### Tuning the volume per atom of BaSrTi2O6 (P4/mmm) through the strain along [001] under uniaxial stress

Which strain along [001] under uniaxial stress gives BaSrTi2O6 (P4/mmm) a volume per atom of 12.299 Å³? A result within 0.006 Å³ counts as a hit. Runs are made with PET-MAD-S 1.6 in UPET. Only a fixed set of settings is available. These are -1, -0.5, 0, +0.5 and +1 %.

The first run is at 0 %. It gives 12.331 Å³.

The last result was too high. The next step follows from the fact that stretching a crystal usually gives it more volume. We therefore try -0.5 %. The run gives 12.297 Å³.

This result matches 12.299 Å³ within the tolerance. So the search is complete.